### Choosing share of Sn replaced by Pt to set the volume per atom of SnS2 (CdI2 type)

Question: what share of Sn replaced by Pt gives SnS2 (CdI2 type) a volume per atom of 23.14 Å³, within 0.20 Å³? The runs below use r2SCAN+D3(BJ) as implemented in the unnamed plane-wave code. I can run calculations only at the following settings: 0, 25, 50, 75 and 100 %.

I start at 75 % and obtain 19.78 Å³. The value is below the target. To find the direction, I run a second point at 50 %, which gives 20.82 Å³. The value moved the right way but stopped short, so I try 25 %, further along. It gives 21.85 Å³. Right direction, but too short a step. I continue to 0 % and get 23.01 Å³. The value is close enough to 23.14 Å³, so I end the search after four runs.